**Finding the biaxial strain in the (0001) plane at which Li2TaNbO6 (R3) reaches a given density**

We want to find the biaxial strain in the (0001) plane that brings the density of Li2TaNbO6 (R3) to 5.68 g/cm³, with a tolerance of 0.02 g/cm³, using PBE calculations in Quantum ESPRESSO 7.5. The setting cannot be varied freely here, because results can be obtained at -2.4, -1.2, 0, +1.2 and +2.4 % and at no other values.

A first calculation at -2.4 % yields 6.09 g/cm³.

At this stage the value is too high. It is known that stretching a crystal usually lowers its density, and so the setting -1.2 % should bring the value closer to the target. The run gives 5.99 g/cm³.

A linear estimate from the last two points puts the target at roughly +2.5 %, so the next run is at +2.4 %, the nearest setting we can use. It yields 5.68 g/cm³.

The result lies within the tolerance, and the search for 5.68 g/cm³ is complete after three runs.

The runs discussed so far are gathered here, listed in the order in which they were performed.

```
strain (%),density (g/cm³)
-2.4,6.09
-1.2,5.99
2.4,5.68
```